### Progress on finding the biaxial strain in the (001) plane that gives NiRu3 (Pmm2) the wanted Fermi velocity

For NiRu3 (Pmm2) we set out to find the biaxial strain in the (001) plane at which its Fermi velocity reaches 3.59 ×10⁵ m/s, within 0.01 ×10⁵ m/s, by calculation with r2SCAN in VASP 6.6.1. Only the settings -1.5, -0.75, 0, +0.75 and +1.5 % were available for runs, and no values between them have been computed.

Our starting point was 0 %, where the calculation gave 3.65 ×10⁵ m/s. The result lay too high. To learn which way to move, we ran a second calculation at +1.5 %, giving 3.69 ×10⁵ m/s. Drawing a straight line through the two most recent results puts the target near -2.25 %. We therefore chose -1.5 %, which is as close as the settings allow, and found 3.52 ×10⁵ m/s. The target therefore lies between the results at -1.5 % and 0 %, so we ran next at -0.75 %, which lies between them, and obtained 3.59 ×10⁵ m/s. The result matches the target of 3.59 ×10⁵ m/s within the tolerance, and with four runs made the search was finished.